Finding the share of In replaced by Sc that gives NaInS2 (R-3m) a chosen entropy at 298 K

The task is to find the share of In replaced by Sc at which NaInS2 (R-3m) has an entropy at 298 K of 27.84 J/(K·mol of atoms), within 0.20 J/(K·mol of atoms). The calculations use PET-OMAD-S in UPET. Results can be obtained at 0, 33.3, 66.7 and 100 % only.

The first run, at 33.3 %, gives 31.54 J/(K·mol of atoms). This is above the target. To learn which way to go, a second run is made at 100 %. It gives 27.97 J/(K·mol of atoms). This is within the tolerance. The search ends.